Search of films that contain hafnium for a wanted ionisation energy

To find a crystal among 12 films that contain hafnium with an ionisation energy of 4.597 eV (within 0.200 eV), I calculated candidates one at a time using LDA in SIESTA. From earlier calculations, the band gap of each candidate is already known:

\begin{tabular}{lrrr}
\hline
candidate & crystal structure & film & band gap (eV) \\
\hline
HfSO(001) & P2\_13 & 8.4 Å & 2.00 \\
HfO2(100) & P4\_2/nmc & 7.1 Å & 3.63 \\
Zr2HfO6(010) & – & 8 Å, Hf at the surface & 2.32 \\
ZrHf3O8(010) & Cmmm & 6.9 Å & 3.67 \\
Hf2Sn3O10(110) & – & 7 Å, Hf at the surface & 1.62 \\
Hf3V2O10(001) & – & 8 Å, V at the surface & 0.36 \\
Hf3Ta2O10(001) & – & 8 Å, Ta at the surface & 0.32 \\
Hf3Si2O10(001) & – & 8 Å, Si at the surface & 3.21 \\
HfTiO4(100) & I-4m2 & 3.9 Å & 3.71 \\
ZrHfO4(100) & Pmmn & 5.3 Å & 2.46 \\
HfWO4(100) & P4/nmm & 3.5 Å & 0.23 \\
HfSiO4(110) & I4\_1/amd & 7.0 Å & 4.29 \\
\hline
\end{tabular}

Among films that contain hafnium, a larger band gap mostly goes with a higher ionisation energy, at least in earlier results. That is a useful guide here. I began with Hf2Sn3O10(110) and got an ionisation energy of 6.193 eV. That is too high, so a crystal with a smaller band gap comes next: Hf3Ta2O10(001), whose band gap is 0.32 eV. It gives 3.608 eV. The last two results, joined by a straight line, reach the target at a band gap of about 0.82 eV. So next is Hf3V2O10(001), with 0.36 eV, giving 4.761 eV. Close enough: this is the crystal that was wanted.